The thickness of a film with (010) faces is varied until the mean nearest-neighbour distance of VTlO3 (Pbcm) comes to 1.8911 Å, within 0.0006 Å. The runs use PET-MAD-S 1.6 in UPET. A run can be set up at 5.5, 11, 16.4 and 21.9 Å, but not at any other setting.

The first run, at 16.4 Å, gives 1.8896 Å. Too low so far. To learn the direction, a second run is made at 21.9 Å, giving 1.8912 Å. This result is close enough to the target, so no further run is needed.